The question is which strain along [100] under uniaxial stress gives Ni8W (I4/mmm) a uniaxial stress of 2.7 GPa, to within 0.6 GPa, and it is answered by HSE06 calculations in the unnamed code. Calculations are available only at -2.4, -1.2, +1.2 and +2.4 %, so the answer has to be chosen from among these settings.

The search opens with a run at -2.4 %, which gives -7.4 GPa. As the value we have is too low, we use the fact that more stretching needs more tensile stress to decide where to go next. This points to -1.2 %, for which the calculation gives -3.4 GPa.

A linear estimate based on the last two runs gives about +0.6 %. The nearest possible setting, +1.2 %, yields 2.8 GPa. This is within the tolerance, so the search ends here after three runs.

Each run mentioned above appears once in the table that follows, in the order it was done.

| strain (%) | uniaxial stress (GPa) |
|---|---|
| -2.4 | -7.4 |
| -1.2 | -3.4 |
| 1.2 | 2.8 |